We want to find the pressure at which ZnS (wurtzite) has a minimum direct gap of 3.4 eV, give or take 0.1 eV. To get there, we run G0W0@PBE in VASP. Before any of this, the crystal structures were relaxed using PBEsol. We can only run it at 0, 2.5, 5 and 10 GPa, so those are the settings to pick from.

Our first run is at 2.5 GPa, and it comes out at 3.6 eV. That's too high, and from one run we can't tell which way to go, so we try 5 GPa. It gives 3.7 eV. If you draw a straight line through the last two points, it reaches the target near -2.5 GPa. So we go to 0 GPa, the closest available, and get 3.4 eV. This result meets the target within the tolerance, and with three runs made, we're finished.